The question is at which biaxial strain in the (0001) plane the birefringence of Mg2GeO4 (P-3m1) reaches 0.0680, within 0.0004. Calculations with PBE in VASP answer it. Calculations are available only at -1, -0.5, 0, +0.5 and +1 %, so the answer must be chosen from these settings.

At 0 %, the starting point, the result is 0.0720. This is too high, and one run does not show which way to go, so a second run follows at -1 %. It gives 0.0761. The last two points, joined by a straight line, meet the target at roughly +0.98 %. The closest available setting is +1 %, with a result of 0.0679. The target of 0.0680 is thereby reached within the tolerance, after three runs in total.